### Which share of Se replaced by S gives GaSe (single layer) the required mean nearest-neighbour distance

We search for the share of Se replaced by S that brings the mean nearest-neighbour distance of GaSe (single layer) to 2.3712 Å within 0.0050 Å, using PBE in GPAW 26.7.0. The available runs cover 0, 33.3, 50, 83.3 and 100 % and no settings in between.

At 33.3 %, the first run yields 2.4187 Å. The value exceeds the target. A single run gives no direction, so we try 50 % next and get 2.4071 Å. Progress is in the right direction but insufficient, so we push on to 100 %. This gives 2.3714 Å. That result meets the tolerance, and the search ends after three runs.